The question is at what pressure the maximum zone-centre phonon frequency without LO shift of Ca2ZnCl2O2 (I4/mmm) reaches 593.37 cm⁻¹, to within 6.00 cm⁻¹. It is answered by calculations with PBEsol in VASP 6.6.1. Only 0, 5, 10 and 15 GPa are on offer as run settings.

We begin at 15 GPa, which gives 724.46 cm⁻¹. Value too high on the first run, at the limit of the range. With only one side left to try, 10 GPa is the obvious next step. It returns 685.64 cm⁻¹. The last two runs, joined by a straight line, point to roughly -1.9 GPa. Running at 0 GPa, the nearest available, gives 596.57 cm⁻¹. That is near enough to 593.37 cm⁻¹. Search finished after three runs.